We look for the pressure at which LiTaAuCl6 (R3) has a lattice parameter a of 6.3865 Å, within 0.0050 Å. The runs use rev-vdW-DF2 in VASP. The available settings are 0, 0.5, 1 and 1.5 GPa. No other settings can be run.

At 0 GPa, the first run gives 6.4220 Å. So far the result is too high. We know that pressure usually shortens the lattice parameters. This points to 0.5 GPa, which gives 6.3835 Å. That matches 6.3865 Å within the tolerance, and the search is done. An interpolation between runs puts exactly 6.3865 Å at about 0.461 GPa.